### Choosing among crystals that contain aluminium to match a set formation energy

The aim is to find a crystal among 13 crystals that contain aluminium whose formation energy is -1.369 eV/atom, accurate to 0.050 eV/atom. Candidates are run one at a time with PET-MAD-S 1.6 in UPET 0.3.1. Earlier calculations give the following mean nearest-neighbour distances for the candidates.

| candidate | structure | mean nearest-neighbour distance (Å) |
|---|---|---|
| Al6GaInAs2P6 | Cm | 2.3887 |
| Hf3Al3C5 | P6_3/mmc | 2.1271 |
| TiNb2AlC2 | P6_3/mmc | 2.2798 |
| ScAl2InN4 | P1 | 1.9411 |
| Al4CuRh | I422 | 2.5464 |
| ScAlN2 | I4_1/amd | 2.0263 |
| AlGaIn2Sb4 | Pmm2 | 2.7174 |
| AlGa4InAs2P4 | Cm | 2.3904 |
| Al3GaSb2As2 | P3m1 | 2.5198 |
| GaAlSb2 | P3m1 | 2.6659 |
| AlIn3AsP3 | Pmmm | 2.6462 |
| Sc2Nb2Al3 | P6/mmm | 2.7251 |
| ScAl2GaN4 | P-42m | 1.9390 |

Previous results for crystals that contain aluminium point to a trend: a larger mean nearest-neighbour distance mostly comes with a higher formation energy. The search follows this trend. The first candidate is TiNb2AlC2, and its formation energy comes out as -0.796 eV/atom. This is above the target, so we move to a crystal with a smaller mean nearest-neighbour distance, namely ScAl2InN4 (1.9411 Å), which gives -1.274 eV/atom. Since the value is too high, a crystal with a smaller mean nearest-neighbour distance comes next. That is ScAl2GaN4, at 1.9390 Å, and it yields -1.383 eV/atom. This crystal is the one sought, which ends the search after three runs.